Tuning the Fermi velocity of TiWN (P3m1) by strain along [0001] under uniaxial stress

The question here concerns TiWN (P3m1): for what strain along [0001] under uniaxial stress is its Fermi velocity equal to 5.25 ×10⁵ m/s, within 0.02 ×10⁵ m/s? I address it with revTPSS, as implemented in VASP 6.6.1. The crystal structures used here had previously been relaxed with PBE. The available data are limited to the settings -3, -1.5, 0, +1.5 and +3 %.

The run at 0 %, with which I began, gives 5.34 ×10⁵ m/s. As the value is too high and its dependence on the setting is not yet known, I made a second run at +1.5 %. It gives 5.25 ×10⁵ m/s. With this result inside the tolerance, no further runs are needed. The search took two runs.